Here we search for the pressure that gives ZrSi2O6 (C222) a lattice parameter a of 5.13 Å, with a tolerance of 0.01 Å, by running PET-OMat-S calculations in UPET 0.3.1. Runs are available at 0, 2, 4 and 8 GPa and at no other settings.

To begin, we try 0 GPa. The result is 5.18 Å.

The result is too high, and pressure usually shortens the lattice parameters. Following that, we choose 2 GPa for the next run and obtain 5.16 Å.

From a linear estimate through the last two runs we get about 5.0 GPa, so we run at the nearest available setting, 4 GPa. It gives 5.13 Å.

At 4 GPa we get 5.13 Å, which meets the target. The search needed three runs.